The question here is which of 11 crystals that contain gallium has a band gap of 1.3 eV, within 0.1 eV. The band gap is calculated one candidate at a time with PBEsol0 in the unnamed plane-wave code. Before these calculations, the crystal structures were relaxed with r2SCAN, which is another method.

For every candidate, the mean atomic mass is already available, as shown below.

| candidate | mean atomic mass (u) |
|---|---|
| LuAlGa2O6 (Cm) | 43.7 |
| AlGa2InO6 (Cm) | 37.7 |
| Sc2GaN3 (P-3m1) | 33.6 |
| Ga6Sb4AsP (Cm) | 84.3 |
| GaInAs2 (Pmn2_1) | 83.6 |
| Al2GaIn2B3P8 (Pm) | 39.6 |
| GaInP2 (Pmn2_1) | 61.6 |
| AlGaBN3 (P3m1) | 24.9 |
| ScAlGa2O6 (Cm) | 30.7 |
| ScGaBN3 (P3m1) | 27.9 |
| YGaBN3 (P3m1) | 35.2 |

Among crystals that contain gallium, the band gap has mostly been found to decrease as the mean atomic mass becomes higher in earlier results, so this helped decide which candidate to try next.

For the first candidate, Sc2GaN3, the calculated band gap is 2.5 eV. This is too high, so the next candidate has a higher mean atomic mass: LuAlGa2O6, with 43.7 u. It gives 5.0 eV. The result for LuAlGa2O6 does not follow the rule of thumb and lies further from the target. This means that other things besides the mean atomic mass play a part, and the search goes on. Since the result is above the target, a crystal with a higher mean atomic mass is chosen next. This is GaInAs2, whose mean atomic mass is 83.6 u, and it gives 1.2 eV. This matches the target of 1.3 eV within the tolerance, so the search among the crystals ends here.